Setting the minimum direct gap of Si3Ge3N8 (P31c) by biaxial strain in the (0001) plane

Using GPAW 26.7.0 at the GLLB-SC level, we searched for the biaxial strain in the (0001) plane giving Si3Ge3N8 (P31c) a minimum direct gap of 4.62 eV, within 0.05 eV. The geometries used here come from an earlier relaxation with r2SCAN. The settings open to us are limited to 0, +1, +2 and +3 %.

At 0 % the result is 5.61 eV. Starting from an extreme setting gave a value above the target. That leaves only the settings on one side, and +1 % comes next, at 5.31 eV. Drawing a straight line through the last two results suggests about +3.3 %. The nearest setting we can use is +3 %, giving 4.63 eV. At +3 % the result, 4.63 eV, meets the target. The search needed three runs.

Every run mentioned above appears in the table that follows, listed in order of calculation.

\begin{tabular}{lr}
\hline
strain (\%) & minimum direct gap (eV) \\
\hline
0 & 5.61 \\
1 & 5.31 \\
3 & 4.63 \\
\hline
\end{tabular}